The task is to find the biaxial strain in the (110) plane at which W3MoO12 (P4/mmm) has a mean nearest-neighbour distance of 1.8943 Å, within 0.0010 Å. I use LDA calculations in VASP 6.6.1 for it. The available runs cover -2, -1, 0, +1 and +2 %, with nothing in between.

Starting at −1 %, I get a value of 1.8809 Å. So far the value comes out too low. I choose +1 % next because stretching a crystal usually moves its atoms apart, and it gives 1.8973 Å.

The results at −1 % and +1 % lie on either side of the target, so 0 % is next. It gives 1.8909 Å. Although 1.8943 Å falls between the results for the neighbouring settings 0 % and +1 %, neither of them comes within the tolerance, so the search ends without a match. Of the two, +1 % comes closest with 1.8973 Å, and interpolating linearly between them puts the target near +0.5 %.